Using PET-OMat-S+D3(BJ) in UPET, we search for the biaxial strain in the (0001) plane that gives CdZnS2 (P3m1) an in-plane stress of 1.2 GPa, within a tolerance of 0.3 GPa. Only the settings -2.4, -1.2, +1.2 and +2.4 % can actually be computed here.

Starting at -2.4 %, we obtain -2.8 GPa. So far the result is too low. We know that more stretching needs more tensile stress. That points us to -1.2 %, and this run gives -1.4 GPa.

A straight line through the last two runs reaches the target at about +1.0 %. The nearest available setting is +1.2 %, and it gives 1.2 GPa. That is within the tolerance, so the search ends here after three runs.